At which share of Sb replaced by As does the lattice parameter c of AlGaIn2Sb4 (R3m) reach 14.9789 Å, within 0.0500 Å? Calculations with vdW-DF-C09 in SIESTA 5.4.2 are used to find out. Runs can be done only at 0, 25, 62.5, 75 and 100 %, and at no other settings.

First up is 25 %, giving 14.7367 Å.

The value is too low so far. One run is not enough to tell which direction helps, so we try 62.5 % next, which gives 14.3013 Å.

A straight line through the last two runs reaches the target at about 4 %. The nearest available setting is 0 %, which gives 14.9682 Å.

That is within tolerance of the target, so the search stops here after three runs.